### Finding the biaxial strain in the (010) plane at which Ni2PtRuGe4 (Pm) reaches a target density

Finding the biaxial strain in the (010) plane at which the density of Ni2PtRuGe4 (Pm) is 9.891 g/cm³, within 0.004 g/cm³, took several PET-OMat-S calculations in UPET, which I describe below. I should add that I can only run the calculations at -0.75, 0, +0.75 and +1.5 % and at nothing in between.

I started at +1.5 % and got 9.832 g/cm³. Since the value was too low and stretching a crystal usually lowers its density, the sensible next step was +0.75 %. It gave 9.864 g/cm³. From a linear estimate based on the last two runs, the target should lie near +0.12 %, so I went to the nearest available setting, 0 %, and got 9.894 g/cm³. Since this lies within the tolerance, the search was complete after three runs.